Calculations with optB88-vdW in CP2K 2026.2, made for one candidate at a time, are to find which of 10 crystals that contain indium has a minimum direct gap of 2.7 eV, within 0.1 eV. The structures entering these calculations are those obtained earlier by relaxation with PBEsol.

The candidates and their known mean atomic masses are as follows.

| candidate | structure | mean atomic mass (u) |
|---|---|---|
| InAlN2 | Cm | 42 |
| ScInO3 | P6_3/mmc | 42 |
| AlInO3 | P6_3/mmc | 38 |
| LiInO2 | P4_12_12 | 38 |
| Sc3In5N8 | Cmm2 | 51 |
| Sc3AlIn2N6 | P3m1 | 40 |
| Y4InN5 | Immm | 54 |
| InGaZnO4 | R3m | 45 |
| LiInCl2 | P4/mmm | 48 |
| In2Si2O7 | C2/m | 36 |

Among crystals that contain indium, a higher mean atomic mass has mostly gone together with a smaller minimum direct gap in earlier results, and the choice of candidates follows this trend.

For Y4InN5, the first candidate, the calculated minimum direct gap is 0.9 eV. Since the value is too low, InAlN2 is chosen next for its lower mean atomic mass of 42 u. It yields 1.3 eV. Too low a result calls for a lower mean atomic mass. The choice falls on In2Si2O7, whose mean atomic mass is 36 u, and it gives 2.9 eV. To bring the value down, a crystal with a higher mean atomic mass is needed. AlInO3, with 38 u, gives 2.7 eV. It is thus the crystal that was looked for.